### NbP (I4_1md): search over thickness of a film with (110) faces for a target surface energy

Goal: a surface energy of 2.497 J/m² (within 0.003 J/m²) for NbP (I4_1md), to be reached by adjusting the thickness of a film with (110) faces. All runs used PBEsol in Quantum ESPRESSO. Settings available for the runs: 3.5, 5.9, 8.2 and 10.6 Å. Nothing in between could be run.

The first run, at 3.5 Å, gave 2.412 J/m². The result of the first run, made at an end of the range of settings, was too low. That left only the settings on one side. 8.2 Å was tried next and gave 2.498 J/m². The search ended here, since the result was inside the tolerance. Total: two runs.